Problem: at which strain along [010] under uniaxial stress does the volume per atom of SiGe2SnO8 (Pm) reach 9.823 Å³, within 0.008 Å³? We answer this with MACE-MPA-0 calculations in MACE. Calculations are available only at the following settings: -4.5, -3, -1.5 and 0 %.

We begin at 0 % and obtain 9.975 Å³.

The value so far is too high. Because stretching a crystal usually gives it more volume, the next setting should lie on the side this indicates, so we try −1.5 %. It gives 9.926 Å³.

A straight line through the last two runs reaches the target at about −4.7 %. The nearest available setting is −4.5 %, which gives 9.823 Å³.

That value lies close enough to the target of 9.823 Å³, and the search stops after three runs.